This search looks for the biaxial strain in the (0001) plane that gives Si3SnC2 (P3m1) a mean nearest-neighbour distance of 1.987 Å, within 0.002 Å. All runs use PBE in the unnamed code. The available settings are -2.4, -1.2, 0, +1.2 and +2.4 %, and no others can be run.

Our first run is at 0 %, with a result of 1.995 Å. Given that stretching a crystal usually moves its atoms apart, and with the last value too high, the search moves on to -1.2 %. That run gives 1.987 Å. With 1.987 Å at -1.2 %, we are within range of 1.987 Å. The search needed two runs.